Calculations with rigid-ion Morse in LAMMPS were run for GeSnO4 (Cmmm) to find the pressure giving a lattice parameter a of 6.356 Å, within 0.003 Å. Runs could be carried out only at 0, 2.5, 5 and 7.5 GPa.

At 2.5 GPa, the first calculation gave 6.374 Å. The result was too high, and it is known that pressure usually shortens the lattice parameters. The search therefore moved to 7.5 GPa, which gave 6.339 Å. The last two runs, joined by a straight line, pointed to about 5.1 GPa. The next run was therefore made at 5 GPa, the nearest available setting, and gave 6.356 Å. That result was close enough to 6.356 Å, so the search stopped after three runs.